### Dependence of the mean nearest-neighbour distance of RuW3 (P2/m) on the shear strain between [010] and [100] and choice of a working point

The question here is which shear strain between [010] and [100] gives RuW3 (P2/m) a mean nearest-neighbour distance of 2.6891 Å, to within 0.0020 Å. Calculations with PBE, run in Quantum ESPRESSO, are used to answer it. We can perform runs at 0, +1.2, +2.4 and +3.6 %, but at no other settings.

We begin at +1.2 %, which yields 2.7000 Å. The result exceeds the target. With only one run the direction is unclear, so 0 % is tried as a second point and gives 2.7035 Å.

This went the wrong way. A run on the opposite side, at +2.4 %, gives 2.6927 Å. A straight line through the last two runs reaches the target at about +3.2 %. The nearest available setting is +3.6 %, which gives 2.6840 Å. The target of 2.6891 Å lies between the results for +2.4 % and +3.6 %, which are neighbouring settings, but neither result is within the tolerance. The closest is +2.4 %, with 2.6927 Å. A straight line between the two results reaches the target at about +2.9 %.